### Zn4TeSe2S (Pmm2): the strain along [100] under uniaxial stress required for a given uniaxial stress

For Zn4TeSe2S (Pmm2), the strain along [100] under uniaxial stress was sought at which the uniaxial stress equals -1.37 GPa, within 0.20 GPa. The answer was obtained from Stillinger-Weber calculations in LAMMPS. The answer has to be looked for among -2, -1, +1 and +2 %, since runs are possible at these settings only.

At -2 %, the first run gave -2.02 GPa. Because the result so far was too low and more stretching needs more tensile stress, +1 % was chosen next. It gave 1.01 GPa. A straight line through the last two runs reaches the target at about -1.4 %. The nearest available setting, -1 %, was run next and gave -1.02 GPa. The search ended without a suitable setting. The results for -2 % and -1 %, which are neighbours among the available settings, enclose the target of -1.37 GPa, yet both lie outside the tolerance. -1 % comes closest, at -1.02 GPa, and linear interpolation between the two gives about -1.4 % for the target.